## Target volume per atom of CdTe (zinc blende): search over pressure

Sought: the pressure that gives CdTe (zinc blende) a volume per atom of 34.363 Å³, within 0.100 Å³. All runs were made with PBEsol in Quantum ESPRESSO 7.5. No settings other than 0, 1, 2 and 4 GPa were considered in the calculations.

The first run, at 2 GPa, gives 32.903 Å³.
The next run used 1 GPa, which gave 33.583 Å³. This setting was chosen on the side indicated by physics, since pressure lowers the volume per atom and the preceding value was too low.
A straight line through the last two runs reaches the target at about -0.1 GPa. The nearest available setting is 0 GPa, which gives 34.350 Å³.
The deviation from the target is within the tolerance. The search was therefore closed.